I searched for the biaxial strain in the (100) plane at which the in-plane stress of ZrPtS4 (C2/m) comes to 0.945 GPa, with a tolerance of 0.200 GPa, running optB88-vdW in CP2K 2026.2. I can only run the calculations at -1.5, -0.75, +0.75 and +1.5 %, so the answer has to come from one of those settings.

At +1.5 % the first calculation gives 1.987 GPa. At this point the value is too high. Since more stretching needs more tensile stress, I moved to -0.75 %, which gave -1.083 GPa. A straight line through the last two runs reaches the target at about +0.74 %. The nearest setting I can use is +0.75 %, which gives 1.024 GPa. Since this is within the tolerance, I ended the search here.